Calculations with LDA (unnamed code) are used to find the biaxial strain in the plane normal to [111] that brings the pressure of Pt (fcc) to -5.6 GPa, within 0.3 GPa. Calculations are available only at the following settings: -2.5, -1.67, -1.25, -0.83, -0.42, +0.42, +0.83, +1.25, +1.67, +2.08 and +2.5 %.

The search starts at -0.83 %, giving 2.3 GPa. It is known that stretching a crystal lowers the pressure in it. As the value so far is too high, the search moves to +1.67 %, which gives -3.9 GPa.

A linear fit to the two most recent results places the target near +2.36 %. At +2.5 %, the nearest setting available, the result is -5.6 GPa. This lies within the tolerance, and the search ends.